**Finding the biaxial strain in the (0001) plane that gives ZrTa2C3 (P-3m1) a chosen mean nearest-neighbour distance**

We want to find the biaxial strain in the (0001) plane at which ZrTa2C3 (P-3m1) has a mean nearest-neighbour distance of 2.273 Å, give or take 0.002 Å. To do so, we run calculations with PET-OMat-S in UPET. It helps to keep in mind that the calculations cover just 0, +1.2, +2.4 and +3.6 %, and nothing beyond these settings.

The first run, at 0 %, gives 2.260 Å. The value so far is too low. Since stretching a crystal usually moves its atoms apart, the next setting to try is +2.4 %, on the side this points to. It gives 2.285 Å. The last two points, joined by a straight line, suggest about +1.2 %. So the next run is at +1.2 %, the nearest setting, with a result of 2.272 Å. With this, the target of 2.273 Å is met within the tolerance, and no further runs are needed.